For Ni2PdPtGe4 (Pm), the share of Ge replaced by Si is sought at which the lattice parameter c comes to 5.85 Å, within 0.01 Å. Each run is a calculation with PBEsol in the unnamed plane-wave code. The set of settings at which calculations were possible is limited to 0, 25, 50, 75 and 100 %.

The starting point is 50 %, for which the calculation returns 5.92 Å. This value is too high. Since a single run does not indicate in which direction to proceed, a second calculation is made at 0 %, which yields 6.00 Å. On a linear estimate from the last two points, the target should be reached at roughly 94 %. At 100 %, the nearest setting available, the calculation gives 5.81 Å. A straight line through the last two results reaches the target at about 79 %. The nearest available setting is 75 %, which gives 5.85 Å. This value meets the target of 5.85 Å within the tolerance, so no further runs are required.